Target: lattice parameter a of Al3GaSb4 (P-43m) equal to 6.030 Å, within 0.010 Å. The pressure needed is found from PBE calculations in VASP. Only the settings 0, 1.5, 3 and 6 GPa are available for calculation.

The first run is made at 0 GPa. Result: 6.228 Å.

Because pressure usually shortens the lattice parameters, and the value obtained so far is too high, the search was moved to 1.5 GPa. This run gave 6.168 Å.

A straight line through the last two runs reaches the target at about 5.0 GPa. The nearest available setting, 6 GPa, gives 6.026 Å.

The result lies within the tolerance of the target, so the search was ended after three runs.